At which pressure does the lattice parameter a of B2AsN (P-4m2) come to 2.962 Å, within 0.002 Å? This is answered by r2SCAN+D4 calculations carried out in VASP. Results can be obtained at 0, 2, 4 and 8 GPa and at no intermediate or additional settings.

The calculation at 0 GPa yields 2.982 Å. It is known that pressure usually shortens the lattice parameters. With the current value too high, 4 GPa was therefore chosen next, and 2.963 Å was obtained. Since the target is reached within the tolerance, the search is complete.